**A crystal with the wanted minimum direct gap among crystals of three elements**

The task here is to pick out, from 12 crystals of three elements, one with a minimum direct gap of 7.3 eV to within 0.2 eV. The minimum direct gap is calculated one crystal after another, using G0W0@LDA in ABINIT 10.8.3. All structures come from an earlier relaxation with PBE.

The mean atomic mass is already known for each candidate:

```
candidate         structure  mean atomic mass (u)
NaNbO3                  R3m                  32.8
Ag3SI                    R3                  96.5
KNO3                    R3m                  20.2
YHSe                  P-6m2                  56.3
LiCuCl2                P3m1                  35.3
ZrGeO4                P-4m2                  38.0
MgZnO2                P-4m2                  30.4
Al2AsP                  R3m                  40.0
CaHfO3     cubic perovskite                  53.3
Cd2SeS                 P3m1                  84.0
ZrPbS3                 P4mm                  78.9
NaLiS          half-Heusler                  20.7
```

Among crystals of three elements, a higher mean atomic mass has mostly gone with a smaller minimum direct gap in earlier results, so the search uses that as a guide.

Candidate 1 is Cd2SeS, with a minimum direct gap of 1.2 eV. That's too low, so next is a crystal with a lower mean atomic mass: KNO3, at 20.2 u. It gives 7.2 eV. That matches the target of 7.3 eV, and the search is done after two runs.